For TaB2 (P6/mmm), the question is which share of Ta replaced by V brings the density to 12.41 g/cm³ within 0.40 g/cm³. Calculations with PET-OMAD-S in UPET were used to find out. It should be said that runs could only be carried out at 0, 33.3, 66.7 and 100 %, and no intermediate settings were considered.

At 66.7 %, the first calculation gives 7.83 g/cm³.

As the value is too low and the right direction is not yet known, the next run was at 0 %. It gives 12.41 g/cm³. As this falls within the tolerance, no further runs were needed.